This section determines the strain along [010] under uniaxial stress at which AlGa3O6 (Cm) has a band gap of 2.786 eV, within 0.005 eV, using revPBE+D3(BJ) in CP2K. The crystal structures were relaxed with PBEsol before these calculations. For this search, the permitted settings are -2, -1, 0, +1 and +2 % and no others.

At 0 %, the first run gives 2.797 eV. One run leaves the direction open, and the value is too high. The second run, at -1 %, gives 2.820 eV.

Turning the other way, to +1 %, yields 2.770 eV. The search ends without a match. Between 0 % and +1 %, which are neighbours among the available settings, the target of 2.786 eV is bracketed, yet both results miss the tolerance. The nearer one belongs to 0 % (2.797 eV), and linear interpolation puts the target at about +0.4 %.